A crystal with a target band gap among crystals of space group P3m1

I looked for a crystal among 10 crystals of space group P3m1 with a band gap of 0.4 eV within 0.1 eV, calculating one candidate at a time with WC in GPAW. Before these calculations, the structures were relaxed with PBE, a different method.

For every candidate, the mean atomic mass is known in advance:

\begin{tabular}{lr}
\hline
candidate & mean atomic mass (u) \\
\hline
Zn5CdSeS5 & 56.55 \\
TaSiC2 & 58.26 \\
Zn4Te3Se & 90.41 \\
Ga2AsN & 57.09 \\
GeSnPb2 & 151.44 \\
Ge3TeSeS & 76.09 \\
Cd4Te3Se & 113.93 \\
RbKGeF6 & 34.58 \\
YScInN3 & 48.45 \\
Hg4Te3Se & 158.02 \\
\hline
\end{tabular}

Earlier results for crystals of space group P3m1 point to a rule that holds for most of them: a higher mean atomic mass goes with a smaller band gap. The candidates were picked on that basis.

The first candidate is Hg4Te3Se, with a band gap of 0.0 eV. Too low. I moved to a lower mean atomic mass with GeSnPb2 (151.44 u), which gives 0.0 eV. Below the target. Cd4Te3Se has a lower mean atomic mass, 113.93 u, and gives 0.2 eV. A linear estimate through the last two results puts the mean atomic mass at about 76.42 u. The nearest remaining crystal, Ge3TeSeS at 76.09 u, gives 0.4 eV. That meets the target of 0.4 eV, and the search stops after four runs.